This section determines, by GLLB-SC calculations in GPAW 26.7.0, the pressure for which the minimum direct gap of CsCu2Br3 (Cmcm) is 3.58 eV, within 0.01 eV. These calculations used structures relaxed in advance with PBEsol. No settings other than 0, 1, 2 and 3 GPa are accessible to calculation.

The initial run is made at 0 GPa and gives 4.21 eV. At the limit of the range the value obtained was higher than required. The search therefore moves inward to 1 GPa, for which the calculation gives 3.61 eV. The change was in the right direction but insufficient. Continuing to 2 GPa gives 3.58 eV. This satisfies the tolerance. In total the search comprised three runs.